**Finding the share of Zr replaced by Hf that gives ZrMn2 (P6_3/mmc) a desired maximum atomic spin moment**

Here the question is at which share of Zr replaced by Hf the maximum atomic spin moment of ZrMn2 (P6_3/mmc) comes to 0.648 μB (within 0.010 μB). Calculations with PBEsol in Quantum ESPRESSO provide the answer. Runs are available at 0, 25, 50, 75 and 100 % and at no other settings.

Our first calculation was done at 75 %. It yields 0.759 μB. This is too high, and a single run does not tell us which way to go, so we made a second run at 25 %. It gives 0.848 μB.

This was a step in the wrong direction. Going to the other side instead, at 100 %, gives 0.645 μB. That result lies within the tolerance, and no further runs were needed. The search took three runs in total. By interpolation between the runs, the setting for exactly 0.648 μB is about 99.3 %.